Among 14 crystals of space group I4mm that contain sulfur, the aim was to find one whose minimum direct gap is 1.8 eV, give or take 0.1 eV. Each candidate was calculated in turn with PBEsol, using VASP. For each candidate, the volume per atom is known from earlier work, and I've listed it below.

\begin{tabular}{lr}
\hline
candidate & volume per atom (Å³) \\
\hline
Mg5TeSe2S2 & 20.4 \\
Mg4PbSe2S3 & 21.4 \\
Ba4BiPS & 39.8 \\
Ba2Ca2BiSbS & 34.7 \\
Ba2Ca2BiAsS & 33.2 \\
MgSnPb3S5 & 24.1 \\
Ge3TeSeS & 22.6 \\
Pb5TeSe2S2 & 28.6 \\
Pb5Te2SeS2 & 29.8 \\
Ba2Ca2BiPS & 32.5 \\
ZnSnPb3S5 & 24.0 \\
LaLuMgS4 & 21.5 \\
MgSnPbS3 & 22.9 \\
ScBiSO2 & 15.5 \\
\hline
\end{tabular}

I chose candidates with one trend in mind: in earlier results for crystals of space group I4mm that contain sulfur, those with a larger volume per atom tend to have a smaller minimum direct gap.

First up was ScBiSO2, at 2.3 eV.

Too high, so I moved to a crystal with a larger volume per atom, namely Mg5TeSe2S2 (20.4 Å³), which gave 1.8 eV.

This crystal fits the target, so no further candidates needed checking.